For Zr2Ti3N5 (I4/mmm), the question is what biaxial strain in the (001) plane gives a strain normal to the plane of -0.620 %, within 0.060 %. Runs at different settings were calculated in UPET 0.3.1 with PET-MAD-S 1.6. Calculations can only be carried out at the following settings: -1.5, -0.75, +0.75 and +1.5 %.

The first run, at +0.75 %, gives -0.302 %. At this stage the value is too high. Since a crystal that is stretched in a plane usually gets thinner across it, the search moved to +1.5 %, and the calculation there gave -0.602 %. This is within the tolerance of the target, so the search ends here.